The aim is to find, among 11 crystals of space group Pm, a crystal whose band gap is 1.10 eV within 0.20 eV. Each candidate is calculated in turn with TASK in GPAW 26.7.0. Geometries come from a prior relaxation with PBEsol. The mean atomic mass of each candidate is already known:

```
candidate	mean atomic mass (u)
Zr2SiGeO8	34
Zn2Cd2Hg2Se3S3	91
Mg2Zn2CdTe5	93
In4TeS3	85
GaAl3N4	26
Mg5Cd2Hg3TeSeS8	71
Hf2SiGeO8	49
Cd2Hg8TeSeS8	115
In4Te3S	109
Bi3Sb	187
Ge4Te2SeS	82
```

Earlier results for crystals of space group Pm link mean atomic mass and band gap: where the mean atomic mass is higher, the band gap is mostly smaller. This rule guides the search.

First up is In4Te3S, with a result of 0.16 eV. Too low, so the search moves to a lower mean atomic mass. In4TeS3, at 85 u, gives 1.07 eV. This crystal is the one that was looked for, so the search ends here.